Finding the thickness of a film with (100) faces for a target density of states near the Fermi level in VWSi4 (C2/m)

At which thickness of a film with (100) faces does the density of states near the Fermi level of VWSi4 (C2/m) come to 1.188 states/eV per atom, within 0.030 states/eV per atom? This is answered with calculations in CP2K 2026.2, using PBE. Runs can be carried out at 3.9, 7.9, 11.8 and 15.7 Å and at no other settings.

At 11.8 Å, the first run gives 0.634 states/eV per atom.
The value so far is too low. The direction of change is not yet known. A run at 3.9 Å is made to find it. It gives 1.179 states/eV per atom.
This value is close enough to 1.188 states/eV per atom. The search ends after two runs.